### Matching a required minimum direct gap within a set of crystals of space group P3m1

The search covers 9 crystals of space group P3m1 and stops at one whose minimum direct gap is 1.664 eV, within 0.100 eV. Calculations use G0W0@PBE in ABINIT 10.8.3, one candidate per run. The crystal structures were relaxed beforehand with a different method, PBEsol.

For all candidates, the mean atomic mass is known beforehand:

```
candidate  mean atomic mass (u)
LaScO3                    46.37
Ga2AsP                    61.34
GaAlSb2                   85.06
YGaP2                     55.14
Al2AsP                    39.96
AlInAsP                   61.92
In2AsP                    83.88
ScAlInN3                  38.13
GaB2PN2                   25.06
```

Earlier results for crystals of space group P3m1 show that those with a higher mean atomic mass mostly have a smaller minimum direct gap. The search uses this to choose the next candidate.

Calculation of In2AsP comes first and gives 0.583 eV.

With the value too low, Ga2AsP follows, with a lower mean atomic mass of 61.34 u. It yields 1.408 eV.

Linear estimate from the last two results: a mean atomic mass of about 54.35 u. Nearest candidate left: YGaP2, with 55.14 u, giving 1.671 eV.

That is within the tolerance, which ends the search with this crystal.